# Adjustment of pressure to a target density in Ba2AuSbS4 (Pmmm)

We determine the pressure for which the density of Ba2AuSbS4 (Pmmm) comes to 5.30 g/cm³, within 0.01 g/cm³, by a sequence of calculations with r2SCAN+D3(BJ) in VASP 6.6.1. At settings other than 0, 0.5, 1 and 1.5 GPa, no runs could be done.

Starting at 0.5 GPa, one obtains 5.37 g/cm³. The current result is too high, and pressure raises the density. This fixes the side on which the next setting is chosen. At 0 GPa the calculation gives 5.30 g/cm³. Since this value satisfies the tolerance, the search terminates after two runs.